For ZnHg3Te4 (P-4m2), the question is which biaxial strain in the (001) plane brings the volume per atom to 32.0 Å³, within 0.1 Å³. Runs with Stillinger-Weber in LAMMPS 22 Jul 2025 settle it. For this question the available settings are -1.2, 0, +1.2 and +2.4 %, and the answer must be drawn from among them.

A first calculation at 0 % yields 32.3 Å³.

It helps here to recall that stretching a crystal usually gives it more volume. The value obtained so far is too high, so the next run uses −1.2 %, on the side this indicates, and yields 32.0 Å³.

The result meets the target of 32.0 Å³ within the tolerance, which ends the search after two runs.